Screening films that contain silicon for a given work function

We now ask which of 9 films that contain silicon has a work function of 4.13 eV, within 0.03 eV. The work function is calculated with PBEsol in Quantum ESPRESSO 7.5, one candidate at a time.

The following table gives the mean nearest-neighbour distance for each candidate, as obtained in earlier calculations.

| candidate | crystal structure | film | mean nearest-neighbour distance (Å) |
|---|---|---|---|
| TiSi(001) | Pnma | 14.9 Å | 2.45 |
| BaSrSi4(100) | I-4m2 | 6.7 Å | 2.62 |
| YTaBe2Si2(11-20) | P-3m1 | 5.6 Å | 2.39 |
| ZrCo2Si2(100) | I4/mmm | 5.6 Å | 2.31 |
| Ti2SiGe(010) | C2/m | 5.5 Å | 2.59 |
| TiTaSi2Ge2(100) | C2 | 4.3 Å | 2.58 |
| CoSi2(111) | fluorite | 15.3 Å | 2.29 |
| Co2NiSi6(10-10) | P-3m1 | 13.1 Å | 2.27 |
| Si5GeC2(11-20) | R3m | 8.2 Å | 2.07 |

To choose among the candidates, we use a trend seen in earlier results for films that contain silicon: those with a larger mean nearest-neighbour distance mostly show a smaller work function.

The first candidate is Si5GeC2(11-20), and its work function comes out as 4.64 eV. That lies above the target, so we look for a larger mean nearest-neighbour distance. The choice is Co2NiSi6(10-10), whose mean nearest-neighbour distance is 2.27 Å, and the result is 4.94 eV. The calculation for Co2NiSi6(10-10) moved away from the target. This shows that the mean nearest-neighbour distance is not the only thing that counts, and we continue. Since the value is too high, the next candidate should have a larger mean nearest-neighbour distance. We take Ti2SiGe(010), with 2.59 Å, which gives 4.12 eV. The result lies within the tolerance, which makes this the crystal sought. No further candidates need to be checked.